Finding the strain along [1-100] under uniaxial stress at which SiC (P-6m2) has a desired band gap

To establish the strain along [1-100] under uniaxial stress at which the band gap of SiC (P-6m2) equaled 1.48 eV to within 0.01 eV, a series of rev-vdW-DF2 calculations was run in VASP. Only the settings -2, -1, 0, +1 and +2 % were available for the calculations.

The starting point was 0 %, with a result of 1.60 eV. As the value lay above the target and its dependence on the setting was not yet known, a second point at -2 % was calculated. It gave 1.63 eV. The result moved further from the target, and the search turned to the other side, at +1 %, which gave 1.54 eV. A straight line through the last two runs reached the target at about +3.0 %. The nearest available setting, +2 %, gave 1.48 eV. The target of 1.48 eV was thus met within the tolerance, and no further runs were made.